# Which biaxial strain in the (001) plane brings SrCl2 (fluorite) to the wanted volume per atom?

At which biaxial strain in the (001) plane does the volume per atom of SrCl2 (fluorite) come to 25.69 Å³, within 0.08 Å³? We run LDA calculations in ABINIT to find out. We restrict the search to -4.5, -3, -1.5 and 0 %, since the setup allows runs at these settings only.

The first result is 26.19 Å³, at 0 %. The current value is too high, and stretching a crystal usually gives it more volume. The next run therefore uses −3 % and returns 25.14 Å³. By a linear estimate, the target lies at about −1.4 %. The run at −1.5 %, the nearest available setting, gives 25.66 Å³. This lies within the tolerance, and the search closes after three runs.